### Which of the crystals that contain boron has the wanted density

There are 13 crystals that contain boron to choose from. The aim is a density of 6.4 g/cm³, within 0.2 g/cm³. Candidates are calculated one after the other with PBE in VASP. The table gives the mean atomic mass of each candidate. These values are known in advance.

| candidate | structure | mean atomic mass (u) |
|---|---|---|
| Ga2In3BN6 | Cm | 48.2 |
| V3B3N8 | Pm | 21.2 |
| AlGa3B2P6 | Pm | 37.0 |
| LaRu3B2 | P6/mmm | 77.3 |
| Sc2InBN4 | P2/m | 33.9 |
| GaInB2N4 | Pm | 32.8 |
| ReB4 | Immm | 45.9 |
| Sr2MgB2O6 | C2/m | 28.8 |
| Ir2B3 | C2/m | 83.4 |
| RbInBP2HO9 | P-1 | 27.9 |
| Al3Ga2BAs6 | P3m1 | 56.7 |
| Al6GaBAs8 | P-42m | 52.6 |
| ZrCdB2O6 | R-3 | 32.1 |

Earlier results suggest a rule that holds for crystals that contain boron. Where the mean atomic mass is higher, the density is mostly higher as well. We follow this rule in choosing candidates.

A first calculation, for ZrCdB2O6, gives a density of 4.7 g/cm³.

The result lies below the target. We therefore turn to a crystal with a higher mean atomic mass: Ga2In3BN6, at 48.2 u. Its value is 6.3 g/cm³.

The search is complete after two runs. This is the crystal sought.